**Finding the share of Sn replaced by Ge that gives MgSn5O6 (single layer) the wanted mean nearest-neighbour distance**

The task is to find out at which share of Sn replaced by Ge the mean nearest-neighbour distance of MgSn5O6 (single layer) equals 2.0546 Å, within 0.0050 Å, using calculations with PBEsol in VASP. For this question, the runs are limited to 0, 20, 60, 80 and 100 %. Other settings cannot be computed here.

We start at 100 % and get 2.0121 Å.

Here is what we know so far: the first run used the end of the range, and its value is too low. The remaining settings all lie on one side of it. Trying 60 % next, we get 2.0529 Å.

This result is within the tolerance, and we are done after two runs.